### Searching among crystals that contain selenium for a target band gap

The question here is which of 12 crystals that contain selenium has a band gap of 2.556 eV, within 0.100 eV. The band gap is calculated for one candidate at a time with HSE06 in VASP 6.6.1. All calculations start from structures relaxed earlier with PBEsol. For all candidates, the known mean atomic mass is given in the following table.

| candidate | mean atomic mass (u) |
|---|---|
| OsSe2 (Pnnm) | 116.06 |
| ZnBeTeSe (R3m) | 70.24 |
| W2MoSe9 (Cmmm) | 97.86 |
| TaFeSe2O2 (P2/m) | 71.12 |
| Cd2Sn4Se3S3 (P2/m) | 86.06 |
| Cd4Te2SeS (P3m1) | 101.98 |
| MgCd3Se2S2 (Amm2) | 72.95 |
| BiSe (NiAs type) | 143.98 |
| BePb3SeS3 (R3m) | 100.72 |
| Mg2Zn2TeSe3 (Pm) | 67.99 |
| Zn3Te2Se (I-4m2) | 88.39 |
| ZnSe (wurtzite) | 72.18 |

For crystals that contain selenium, earlier results indicate that a higher mean atomic mass usually comes with a smaller band gap. The search uses this as a guide.

A first calculation for BiSe yields 0.000 eV. With the value too low, Zn3Te2Se follows, having a lower mean atomic mass of 88.39 u. It gives 2.113 eV. The last two results, joined by a straight line, point to a mean atomic mass of about 76.74 u. With 72.95 u, MgCd3Se2S2 comes closest of the remaining candidates. Its result is 2.241 eV. The result is too low, so the next candidate should have a lower mean atomic mass: ZnBeTeSe, at 70.24 u, which gives 2.519 eV. Since the result is close enough to the target of 2.556 eV, this is the crystal sought, found after four runs.